## Looking through crystals of space group R-3m that contain nitrogen to match a required effective electron mass

Among 11 crystals of space group R-3m that contain nitrogen, the aim was to find one with an effective electron mass of 0.52 mₑ, within 0.03 mₑ. Each candidate was calculated separately with mBJ in VASP. For the geometry, structures that had previously been relaxed with PBEsol were used.

Earlier calculations had given the minimum direct gap for each candidate, as shown in the following table.

| candidate | minimum direct gap (eV) |
|---|---|
| SrCN2 | 5.6 |
| ScGaN2 | 3.8 |
| Ge5SnN8 | 2.5 |
| HfGe5N8 | 2.1 |
| Sc2AlInN4 | 3.0 |
| SiGe5N8 | 3.5 |
| MgGeN2 | 4.2 |
| ScAlN2 | 3.5 |
| ScInN2 | 3.7 |
| CdGeN2 | 2.0 |
| ZnSiN2 | 4.1 |

Among crystals of space group R-3m that contain nitrogen, a larger minimum direct gap had mostly come with a larger effective electron mass in earlier results, so this trend was followed when picking candidates.

The first calculation was for CdGeN2, and the result was 0.16 mₑ. This was too low, so a crystal with a larger minimum direct gap was chosen next: SiGe5N8, whose minimum direct gap was 3.5 eV. It gave 0.41 mₑ. A linear estimate from the last two results placed the target at a minimum direct gap of about 4.2 eV. The nearest candidate left was MgGeN2 (4.2 eV), which gave 0.45 mₑ. The last two results, joined by a straight line, pointed to a minimum direct gap of about 5.4 eV. The next candidate was therefore SrCN2, with 5.6 eV, and it gave 0.87 mₑ. After four runs, the search ended without a match. Based on the results so far and the rule that guided the search, the wanted crystal should have had a minimum direct gap between 4.2 eV and 5.6 eV, but none of the untried candidates fell in that range. The closest result was that of MgGeN2, at 0.45 mₑ.